### Fermi velocity of AlNi (CsCl type) as a function of biaxial strain in the (111) plane

Here the Fermi velocity of AlNi (CsCl type) should come out at 6.889 ×10⁵ m/s, within 0.008 ×10⁵ m/s. The unknown is the biaxial strain in the (111) plane. We search for it with PBE runs in VASP. We can only run the calculations at -1.5, -0.75, 0, +0.75 and +1.5 %.

We start at 0 %. The result is 6.949 ×10⁵ m/s.

The result lies above the target, and one run gives no direction. So we also run at +1.5 %, which gives 6.885 ×10⁵ m/s.

This is within the tolerance, so the search ends.